The task is to tune the biaxial strain in the (10-10) plane for Sc (hcp) until its density is 3.04 g/cm³, give or take 0.01 g/cm³. Each run is a MACE-MPA-0 calculation in MACE. The available settings are 0, +0.75, +1.5 and +2.25 %. No other values can be run.

Starting at 0 % gives 3.07 g/cm³. So far the value is too high. Physics helps here: stretching a crystal usually lowers its density. The next run therefore uses +1.5 % and gives 3.01 g/cm³. Draw a straight line through the last two points. It hits the target near +0.75 %. The next run is at +0.75 % and gives 3.04 g/cm³. This is within the tolerance. The search ends after three runs.